## A target bulk modulus among crystals of space group Immm

Among 9 crystals of space group Immm, we looked for one with a bulk modulus of 76.2 GPa, allowing 8.0 GPa, and evaluated the candidates one by one with MACE-MPA-0 in MACE. The volume per atom of every candidate is available from earlier calculations and is collected here.

```
candidate  volume per atom (Å³)
NiIr2Si6                 14.910
Hf4TiC5                  12.190
Co2Ni2Cu                 11.142
YScB4                    10.918
Zn2BeSe3                 17.666
ZrTa4C5                  11.489
NiRh2                    13.265
VCrB4                     7.619
Sr3Ni2O5                 14.501
```

Since crystals of space group Immm with a larger volume per atom have mostly shown a lower bulk modulus in earlier results, the candidates are chosen with this in mind. The search began with VCrB4, with a result of 269.3 GPa. This is too high, so we turned to a crystal with a larger volume per atom: Sr3Ni2O5, whose volume per atom is 14.501 Å³, gives 75.3 GPa. This is within the tolerance, so the crystal sought has been found after two runs.